This section shows how the biaxial strain in the (100) plane needed for a mean nearest-neighbour distance of 2.214 Å in Ba2ZrNbO6 (P4/mmm) can be found by calculation. We accept a deviation of 0.005 Å and use PBEsol in VASP 6.6.1. It should be kept in mind that runs are possible at -4.5, -3, -1.5 and 0 % and at no other settings.

A first calculation is made at 0 %. The result is 2.223 Å.
The value so far is too high. We know that stretching a crystal usually moves its atoms apart, so the next setting to try is -3 %. It gives 2.177 Å.
The target lies between the results at -3 % and 0 %, so we next try -1.5 %, which lies between them. It gives 2.200 Å.
No available setting gives a result within the tolerance. The neighbouring settings -1.5 % and 0 % give results on either side of the target of 2.214 Å, yet both miss it. Of these, 0 % comes closest, with 2.223 Å. Interpolating linearly between them, we would expect the target at about -0.6 %.